We want to find the strain along [100] under uniaxial stress at which KLaSn2O6 (P4/mmm) has a volume per atom of 13.816 Å³, allowing 0.020 Å³ either way. Each run is a calculation with MACE-MPA-0 in MACE 0.3.16. Runs are available at -2.4, -1.2, 0, +1.2 and +2.4 % and at no other settings.

We start at +1.2 % and get 13.908 Å³.

The result is too high, and stretching a crystal usually gives it more volume. Following that, we choose −1.2 % for the next run and obtain 13.726 Å³.

The straight line through our last two points crosses the target near 0.0 %. Running at 0 %, the closest setting, gives 13.815 Å³.

We are now close enough to the target of 13.816 Å³, and the search is complete after three runs.